I wanted the share of Si replaced by Ti at which SiO2 (P3_221) has a formation energy of −2.99 eV/atom, to within 0.01 eV/atom. To find it, I ran PBEsol in VASP. I have 0, 33.3, 66.7 and 100 % to choose from when setting up runs, and nothing in between.

Starting at 0 %, I get −2.88 eV/atom. The next run uses 33.3 % and gives −2.93 eV/atom. I chose it because the first run, made at the extreme setting, gave a result that was too high, so only settings on one side were left. Drawing a straight line through the last two results puts the target near 73 %. So next is 66.7 %, giving −2.98 eV/atom. That is within the tolerance, so the search ends here.